**Identifying, among crystals of space group I-42m that contain sulfur, a crystal with the required elastic constant C11**

Among 13 crystals of space group I-42m that contain sulfur, we seek one whose elastic constant C11 is 98.25 GPa within 3.00 GPa, calculating candidates one by one with PET-MAD-S 1.6 in UPET. Previous calculations provide the mean nearest-neighbour distance for all of the candidates. These values are given below.

| candidate | mean nearest-neighbour distance (Å) |
|---|---|
| BeAg2PbS4 | 2.2835 |
| TiZnCu2S4 | 2.2965 |
| ZnCu2GeS4 | 2.2750 |
| LiCu2SbS4 | 2.3252 |
| GaCd2CuS4 | 2.3651 |
| Be2AlCuS4 | 2.1693 |
| Be2InCuS4 | 2.2025 |
| Be2GaCuS4 | 2.1714 |
| Na2CdSiS4 | 2.3344 |
| Na2SrSiS4 | 2.3928 |
| Cu2AgSbS4 | 2.3444 |
| Na2SrPbS4 | 2.6364 |
| Cu2HgSbS4 | 2.3659 |

Which candidate to try is decided with reference to crystals of space group I-42m that contain sulfur, for which earlier work shows that a larger mean nearest-neighbour distance is mostly accompanied by a lower elastic constant C11. Starting with Cu2HgSbS4, one obtains an elastic constant C11 of 78.84 GPa. Being too low, the result points towards a smaller mean nearest-neighbour distance. The choice falls on ZnCu2GeS4 (2.2750 Å), which gives 100.79 GPa. The result agrees with the target of 98.25 GPa to within the tolerance, so this crystal is the one required.